We looked for the strain along [010] under uniaxial stress at which the density of CrW2Mo5N8 (Pm) comes to 10.370 g/cm³, allowing a tolerance of 0.005 g/cm³. Each run used SevenNet-0 in SevenNet. Calculations are available only at the following settings: -3, -2, -1 and 0 %.

The first run, at −3 %, gives 10.446 g/cm³.

The value so far is too high. Since stretching a crystal usually lowers its density, the next setting to try is −1 %, which gives 10.370 g/cm³. The search is finished: the result lies within the tolerance, reached in two runs.